At which biaxial strain in the (0001) plane does the density of TaPbS2 (P6_3/mmc) come to 8.564 g/cm³, within 0.020 g/cm³? We answer this with calculations using PBE in VASP 6.6.1. We restrict the calculations to the settings -2.4, -1.6, -0.8 and 0 %, since the setup admits no others.

At 0 %, the first calculation yields 8.458 g/cm³.

The current value is too low. Since stretching a crystal usually lowers its density, the search moves to -0.8 %, which gives 8.569 g/cm³. This lies within the tolerance, and the search ends after two runs.